Tuning the density of Zr2TiVSi4 (Pmm2) through the pressure

The aim is to find the pressure at which the density of Zr2TiVSi4 (Pmm2) reaches 5.380 g/cm³, within 0.020 g/cm³. Calculations with AM05 in SIESTA are used to answer this. Runs can be performed at 0, 3, 6, 9 and 12 GPa, and at no settings in between.

At 12 GPa, the first calculation gives a value of 5.569 g/cm³. At this point the result is too high. It is known that pressure raises the density. This points the search toward 9 GPa, where the value is 5.475 g/cm³. A straight line through the last two runs reaches the target at about 6.0 GPa. The nearest available setting is 6 GPa, which gives 5.377 g/cm³. The result lies within the tolerance, and the search is complete after three runs.